Search for a target band gap among crystals of space group Pm

Among 10 crystals of space group Pm, a crystal is sought whose band gap equals 2.44 eV, within 0.10 eV. Each candidate is calculated in turn with PBE in SIESTA. Before these calculations, all structures had been relaxed using LDA.

For all candidates, the mean atomic mass is known already, as listed here.

```
candidate	mean atomic mass (u)
FeCoPt2B4	69
Zn5CdHg2S8	69
Na2H2SeO	24
CoNiPd2Ge4	78
Si5PbN8	33
Zn5CdHg2Se8	92
HfSi5N8	31
HfSi2N4	42
NiPt7Si6Ge2	109
ZrSi5N8	25
```

Previous results show a trend within crystals of space group Pm: a higher mean atomic mass mostly goes with a smaller band gap. The search uses this to choose.

First in line is Zn5CdHg2S8. Its calculated band gap is 1.35 eV. Because the last result is too low, HfSi2N4 is chosen next for its lower mean atomic mass, 42 u. It yields 2.42 eV. The result matches the target of 2.44 eV within the tolerance, so this is the crystal that was looked for.